Using EAM in LAMMPS 22 Jul 2025, we look for the biaxial strain in the (100) plane at which Co2NiPd (P2_1/m) has a volume per atom of 12.09 Å³, give or take 0.02 Å³. Calculations are only available at the following settings: -1, 0, +1 and +2 %.

The starting point is 0 %, with a result of 12.20 Å³. The value so far is too high. Since stretching a crystal usually gives it more volume, the next setting to try is -1 %, which gave 12.09 Å³. We have our answer: -1 %, with a result of 12.09 Å³. That took two runs.